The task is to find the strain along [001] under uniaxial stress that gives SiO2 (rutile) a band gap of 7.7 eV. The result may differ from the target by 0.1 eV. Each run uses G0W0@PBE in ABINIT 10.8.3. The geometries come from an earlier relaxation with PBE, a separate method. The only settings that can be computed are -3, -1.5, 0, +1.5 and +3 %.

The first setting tried is 0 %. The calculation gives 7.5 eV. This value is too low. One run does not show which way to go. A second run is therefore made at -1.5 %. It gives 7.7 eV. This is within the tolerance of the target. The search stops here.